**Finding the biaxial strain in the (0001) plane that gives Ir3RuO8 (R-3) a target mean nearest-neighbour distance**

The question is which biaxial strain in the (0001) plane gives Ir3RuO8 (R-3) a mean nearest-neighbour distance of 1.971 Å, within 0.002 Å. Runs at several settings with PBE in Quantum ESPRESSO answer it. For reference, the available settings are -2.4, -1.6, -0.8 and 0 %, and no others.

A first run is made at 0 %. The result is 2.005 Å. The value so far is too high. Since stretching a crystal usually moves its atoms apart, the next run moves to -1.6 %, which gives 1.982 Å. A straight line through the last two runs reaches the target at about -2.37 %. The nearest available setting is -2.4 %, which gives 1.971 Å. That is close enough to the target of 1.971 Å, and the search stops here.